Which of 8 crystals of space group F-43m that contain oxygen has a band gap of 5.13 eV, within 0.20 eV? The band gap was calculated with AM05 in VASP 6.6.1, one candidate at a time.

Below, each candidate is listed with its volume per atom as found in earlier calculations.

| candidate | volume per atom (Å³) |
|---|---|
| HfSiO4 | 22.97 |
| BaNaHfBiO6 | 14.20 |
| BaNaSnBiO6 | 14.26 |
| CsLiCrO4 | 19.74 |
| ZrSiO4 | 23.43 |
| BaNaZrBiO6 | 14.40 |
| TiSiO4 | 20.64 |
| BaNaTiBiO6 | 13.27 |

For crystals of space group F-43m that contain oxygen, previous calculations suggest a simple rule: where the volume per atom is larger, the band gap is mostly larger. The next candidate is picked accordingly.

First in line is BaNaHfBiO6. Its band gap is 1.44 eV. Too low, so we looked for a larger volume per atom. The choice is ZrSiO4, whose volume per atom is 23.43 Å³, and the result is 5.20 eV. That settles it. This crystal is the one looked for, after two runs in total.